# Picking a crystal by its formation energy from crystals that contain cadmium

Our task is to find, among 13 crystals that contain cadmium, a crystal whose formation energy is -1.43 eV/atom, within 0.05 eV/atom. We use PBEsol in GPAW 26.7.0 and calculate one candidate after another.

Here is the volume per atom for each candidate, as found in earlier calculations:

| candidate | volume per atom (Å³) |
|---|---|
| CdFeO2 (P4/mmm) | 11.444 |
| CdPb2Te3 (C2) | 32.664 |
| MgZn3Cd2O6 (Cm) | 13.111 |
| AlInCdTe2S2 (C2) | 28.371 |
| ZnCd3Te2Se2 (Pm) | 29.332 |
| CdSnO3 (C2/m) | 13.628 |
| Cd3Se2S (P-3m1) | 21.309 |
| BeCdF4 (Cmmm) | 11.063 |
| Li8Cd4Pd3Sn (Pm-3m) | 15.470 |
| ZnCd5Te6 (P31m) | 32.760 |
| MgCd3Te2Se2 (P3m1) | 30.590 |
| Cd4Te3Se (I-42m) | 32.304 |
| CdAgPO4 (Cmcm) | 12.369 |

Earlier results for crystals that contain cadmium show that those with a larger volume per atom mostly have a higher formation energy. We use this to guide our choice.

The first candidate is Cd3Se2S, which gives -0.49 eV/atom. We are above the target, which points to a smaller volume per atom. The next candidate is BeCdF4, with a volume per atom of 11.063 Å³, and it gives -2.46 eV/atom. A straight line through the last two results puts the target at a volume per atom of about 16.420 Å³. Of the crystals left, Li8Cd4Pd3Sn comes nearest, with 15.470 Å³, and it gives -0.33 eV/atom. With a straight line through the last two results, the target should be at a volume per atom of about 13.194 Å³. Nearest to that among the rest is MgZn3Cd2O6, at 13.111 Å³, which gives -1.47 eV/atom. That is the crystal we wanted. The search ends here.